Target change in volume per atom for Mg3CdO4 (Pm-3m): search over pressure

The pressure is sought at which Mg3CdO4 (Pm-3m) has a change in volume per atom of -0.93 %, to within 0.10 %. The change in volume per atom is calculated with PBEsol using VASP 6.6.1. Runs can be performed at 1.5, 3, 4.5 and 6 GPa, and at no other setting.

The first run, at 6 GPa, gives -3.53 %.

The first run used the extreme setting at one end of the available range, and its value was already too low. Only settings on one side of it could therefore raise the value, and the next run used 3 GPa, which gave -1.85 %.

Linear estimation from the last two runs places the target near 1.4 GPa. The closest available setting, 1.5 GPa, gives -0.94 %.

The result agrees with the target of -0.93 % within the tolerance, so no further runs were made.